The aim is to identify one of 13 films with (010) faces with an ionisation energy of 4.6 eV, accurate to 0.1 eV, and PW91 calculations in VASP 6.6.1 are carried out candidate by candidate. Before these calculations, all structures were relaxed using PBEsol. The band gap of each candidate is known from earlier calculations and is listed in the following table.

```
candidate         crystal structure                   film  band gap (eV)
In3SbAsP(010)                  Imm2                  4.4 Å          1.002
SnSiO4(010)                       –  9 Å, O at the surface          2.038
GeSnO4(010)                  P2_1/c                  9.3 Å          1.788
Ta2O5(010)                     Cmmm                 13.0 Å          0.949
Ge2SiN4(010)                 P2_1/m                  7.6 Å          0.970
YNbO4(010)                     P2/c                 10.8 Å          3.131
Sc2GeTe2Se2(010)               Imm2                  8.5 Å          0.560
Ge2Sb2Te5(010)                   Cm                 12.0 Å          0.420
HfSiO4(010)                    Cmmm                 13.0 Å          1.574
YTaO4(010)                     P2/c                 16.3 Å          4.113
Cu2GeS3(010)                     Cc                 16.7 Å          0.447
Ge2SnTe2Se(010)                  Cm                  6.3 Å          0.423
ZrHfO4(010)                  P2_1/m                  7.1 Å          3.517
```

The choice of candidates was guided by earlier results for films with (010) faces, in which a larger band gap is mostly accompanied by a higher ionisation energy. The first calculation, for GeSnO4(010), returns 8.2 eV. As the result exceeds the target, the search turns to a crystal with a smaller band gap, namely Ge2Sb2Te5(010) (0.420 eV), and obtains 4.5 eV. This crystal is therefore the one that was sought, and the search ended there.